Among 13 single layers, we looked for one with a band gap of 3.377 eV, within 0.100 eV. The band gap was calculated with PBE+D4 in CP2K, candidate by candidate. The table shows the mean nearest-neighbour distance of the candidates, as found in earlier calculations.

| candidate | mean nearest-neighbour distance (Å) |
|---|---|
| Ga2Te3 | 2.78 |
| AlGaCl6 | 2.34 |
| Bi2S3 | 2.68 |
| Al2BN3 | 1.58 |
| InSbSe3 | 2.78 |
| In2SeS | 2.60 |
| Ga2SeS | 2.41 |
| Ga2Bi2Te2SeS3 | 2.64 |
| Bi2Se3 | 2.91 |
| GaSe | 2.46 |
| Bi2SbAsTe5Se | 2.96 |
| Bi2Te3 | 3.10 |
| InTe | 2.82 |

We relied on a trend seen in single layers. Where the mean nearest-neighbour distance was larger, the band gap was mostly smaller. The next candidate was picked on that basis. First came Ga2Te3. Its band gap was 0.000 eV. The value fell short, so we moved to a smaller mean nearest-neighbour distance. Al2BN3, at 1.58 Å, gave 3.394 eV. This was the one. It met the target of 3.377 eV, and the search ended after two runs.